This search asks which pressure gives CaMg2HgO4 (R3m) an effective electron mass of 0.456 mₑ, to within 0.004 mₑ. Each step is a vdW-DF calculation in SIESTA. A prior relaxation with PBE+D3(BJ) fixes the crystal structures used here. Each candidate setting must come from this list: 0, 5, 10, 15 and 20 GPa.

A first calculation at 0 GPa yields 0.387 mₑ.

No setting lies past the first one, and that first run gives a value that is too low. The search therefore turns to the remaining side and tries 5 GPa, which produces 0.410 mₑ.

Fitting a straight line to the last two runs, we expect the target at about 15.0 GPa. The run at 15 GPa, the nearest setting, returns 0.457 mₑ.

This result lies close enough to the target of 0.456 mₑ, and the search ends after three runs.